### Which of the crystals that contain phosphorus has the estimated Vickers hardness we want

Out of 16 crystals that contain phosphorus, which one has an estimated Vickers hardness of 35.9 GPa, within 0.9 GPa? We calculate estimated Vickers hardness one candidate at a time with GFN1-xTB in tblite 0.8.0. Let's start from what we have: the bulk modulus of every candidate, known from earlier calculations.

| candidate | structure | bulk modulus (GPa) |
|---|---|---|
| Ga5As4P | I-4m2 | 58 |
| Ga2In3As4P | R3m | 60 |
| AlGa2In2AsP4 | Cm | 69 |
| Al8GaInP10 | Pm | 70 |
| AlInP2 | R3m | 68 |
| In5As2P3 | C2 | 61 |
| In3As2P | Pmm2 | 58 |
| AlGaAsP | I2_12_12_1 | 65 |
| Al4AsP3 | Pmm2 | 70 |
| Al2Ga2As3P | Fmm2 | 64 |
| Al2Ga4SbAs2P3 | Cm | 64 |
| B4PN3 | Cm | 287 |
| AlGaIn2P4 | Pm | 72 |
| Al3Ga2InAs3P3 | P1 | 64 |
| Al3Ga2AsP4 | R3m | 67 |
| B4P3N | P-43m | 196 |

For crystals that contain phosphorus, a higher bulk modulus has mostly gone with a higher estimated Vickers hardness in earlier results, so that's a useful guide here. We start with AlGa2In2AsP4, and its estimated Vickers hardness comes out at 4.8 GPa. Too low. Next is B4PN3, whose bulk modulus is higher at 287 GPa, and it gives 35.4 GPa. So this is the crystal we were looking for.